We now ask which of 10 phosphorus-doped crystals has a maximum gap near the Fermi level of 0.413 eV, within 0.080 eV. The maximum gap near the Fermi level is calculated with LDA in GPAW, one candidate at a time.

The following table gives the distance to the site's neighbours for each candidate, as obtained in earlier calculations.

| candidate | crystal structure | defect | mean distance to neighbours (Å) |
|---|---|---|---|
| Zn4SeS3 | P3m1 | P-doped, cell of 32 atoms | 2.2687 |
| GeC7 | P-43m | P-doped, cell of 64 atoms | 1.7164 |
| Zn8SeS7 | P3m1 | P-doped, cell of 48 atoms | 2.2622 |
| SiC | R-3m | P-doped, cell of 28 atoms | 1.8355 |
| Cd2TeSe | P-4m2 | P-doped, cell of 32 atoms | 2.4521 |
| C | diamond | P-doped, cell of 54 atoms | 1.6908 |
| CdSe | zinc blende | P-doped, cell of 32 atoms | 2.4478 |
| Si7Ge | R3m | P-doped, cell of 32 atoms | 2.3314 |
| Zn4CdSe2S3 | R3m | P-doped, cell of 30 atoms | 2.2703 |
| Ta2O5 | Cmmm | P-doped, cell of 28 atoms | 2.0129 |

For phosphorus-doped crystals, earlier results suggest a simple trend: the distance to the site's neighbours and the maximum gap near the Fermi level tend to move in opposite directions, so a larger distance to the site's neighbours mostly means a smaller maximum gap near the Fermi level. We let this trend guide the search.

1. For P-doped Zn4CdSe2S3, the first crystal we calculate, the maximum gap near the Fermi level is 1.067 eV.
2. The result is above the target. We therefore choose a candidate with a larger distance to the site's neighbours, namely P-doped Cd2TeSe at 2.4521 Å, and obtain 0.377 eV.

With this, the target of 0.413 eV is met, and the search among the crystals ends.